### Searching crystals of space group P3m1 that contain selenium for a wanted volume per atom

Goal: a volume per atom of 27.54 Å³, within 0.50 Å³, among 10 crystals of space group P3m1 that contain selenium. The volume per atom comes from PET-OMAD-S calculations in UPET, one candidate at a time.

The mean atomic mass of each candidate is already known and is listed below.

```
candidate,mean atomic mass (u)
GeSn2Te2Se,107.37
Cd6Te2SeS3,92.07
Zn2SeS,60.45
BeSnPbSe3,95.31
BePbSeS,81.81
Zn2CdTeSe2,88.12
ZnCdTeSe,96.09
MgCd2Se3,81.01
Ti2WMoSe2S2,74.70
TiWSeS,85.68
```

For crystals of space group P3m1 that contain selenium, earlier results suggest that a higher mean atomic mass mostly goes with a larger volume per atom, and the choice of candidates follows this. The calculation for TiWSeS, the first candidate, gives 15.03 Å³. Too low, so I pick GeSn2Te2Se, whose mean atomic mass is higher at 107.37 u. Its result is 27.77 Å³. So this is the crystal that fits the target of 27.54 Å³. The search ends after two runs.